**Selection of a crystal by ionisation energy from films that contain yttrium**

To identify which of 10 films that contain yttrium reaches an ionisation energy of 3.411 eV, within 0.080 eV, the candidates are calculated in turn with PBEsol in GPAW.

For each candidate, the band gap from earlier calculations is shown in the table.

```
candidate          crystal structure                    film  band gap (eV)
YScInN3(110)                    I4mm                   4.7 Å           0.63
La2LuYO6(11-20)                 P3m1                   5.6 Å           2.46
BaLaYHfO6(001)                     –   9 Å, Y at the surface           3.33
YSc2InN4(100)                 I4/mmm                   7.0 Å           0.97
Y2AlInN4(11-20)                 P3m1                   7.2 Å           1.23
Y2ScInN4(110)                   P4mm                   4.7 Å           0.88
NaLiY2Se4(010)                  C2/m                   8.1 Å           1.98
YN(001)                    rock salt                   4.9 Å           0.53
Y3Al3Se2O7(11-20)                  –  8 Å, Se at the surface           2.55
Y2Sc3N5(100)                       –  10 Å, Y at the surface           0.30
```

It is known from earlier results for films that contain yttrium that the ionisation energy is mostly higher when the band gap is larger. The search is directed accordingly.

An ionisation energy of 2.945 eV is obtained for the first candidate, YN(001).

Too low a value is obtained, so the search moves to a larger band gap. For YSc2InN4(100), with 0.97 eV, the result is 3.778 eV.

A band gap of about 0.78 eV is estimated for the target by a straight line through the last two points. Y2ScInN4(110), with 0.88 eV, comes nearest and yields 3.400 eV.

The crystal sought is thus found after three runs.